# Search over biaxial strain in the (001) plane for a chosen mean nearest-neighbour distance in AlCuBrN (I2_12_12_1)

The mean nearest-neighbour distance of AlCuBrN (I2_12_12_1) is to be brought to 2.0155 Å, within 0.0010 Å, by adjusting the biaxial strain in the (001) plane. Each setting is calculated with PET-MAD-S 1.6 using UPET 0.3.1. Calculations are available only at the following settings: -1.6, -0.8, 0, +0.8 and +1.6 %.

At 0 %, the first run yields 2.0186 Å. As the result to date is too high, and because stretching a crystal usually moves its atoms apart, the search moves to -0.8 %. This gives 2.0122 Å. The target of 2.0155 Å is bracketed by the neighbouring settings -0.8 % and 0 %, but neither result lies within the tolerance. The closest is 0 %, which gives 2.0186 Å. A linear interpolation between the two results suggests that the target would be reached at around -0.39 %. No setting is therefore selected.